### Finding the pressure that gives Ga (Cmce) the right lattice parameter b

To settle which pressure yields a lattice parameter b of 7.70 Å for Ga (Cmce), within 0.01 Å, a series of PBE calculations was run in GPAW 26.7.0. Runs are available at 0, 2, 4 and 8 GPa and at no other settings.

At 0 GPa, the opening run comes out at 7.78 Å. So far the result is too high. Physics offers a guide here: pressure usually shortens the lattice parameters. Following that hint, the next run uses 4 GPa and yields 7.63 Å. On a linear estimate, the target lies at about 2.1 GPa. The nearest setting that can be used is 2 GPa, and it gives 7.70 Å. With that, the target of 7.70 Å is met within the tolerance, and three runs turned out to be enough.

For reference, all of these runs are collected here in the sequence in which they were made.

```
pressure (GPa)  b (Å)
0                7.78
4                7.63
2                7.70
```